The electronic permittivity across crystals that contain fluorine and how to locate a target value

Which of these 15 crystals that contain fluorine has an electronic permittivity of 3.53, within 0.20? We calculate the electronic permittivity with LDA in VASP 6.6.1, one candidate at a time. The following table gives the minimum direct gap for each candidate, as obtained in earlier calculations.

```
candidate     structure  minimum direct gap (eV)
NaZnCO3F          P-6m2                      2.1
CaClF      half-Heusler                      6.0
CaClF            P4/nmm                      5.3
AgBiF4             R-3m                      2.2
HfNF       half-Heusler                      4.2
LiF           rock salt                      9.7
PbF2           fluorite                      4.4
KHF2             I4/mcm                      7.3
Cs2NaYF6          Fm-3m                      7.4
SrF2           fluorite                      7.0
BaAgTeF          P4/nmm                      1.6
LiBiF4             R-3m                      4.2
LiF         zinc blende                      7.9
SnF2           fluorite                      3.3
K2SiF6            Fm-3m                      7.8
```

Among crystals that contain fluorine, a larger minimum direct gap has mostly gone with a lower electronic permittivity in earlier results. This tells us where to look first. For KHF2, our first candidate, the calculation gives 2.03. Since we are below the target, we move to a smaller minimum direct gap. The candidate is PbF2 (4.4 eV), and it gives 3.46. That is within the tolerance, so this crystal is the one we wanted.